Using r2SCAN in VASP, we search for the strain along [11-20] under uniaxial stress at which YAgGe (P-62m) has a mean nearest-neighbour distance of 2.767 Å, to within 0.002 Å. Calculations are available only at -3, -2, -1 and 0 %.

The first run, at 0 %, gives 2.807 Å.

The value so far is too high. Since stretching a crystal usually moves its atoms apart, the next run used -2 %, which gave 2.780 Å.

A straight line through the two most recent points meets the target near -3.0 %. The run at -3 %, the nearest possible setting, yields 2.767 Å.

This value falls within the tolerance, and no further runs are needed.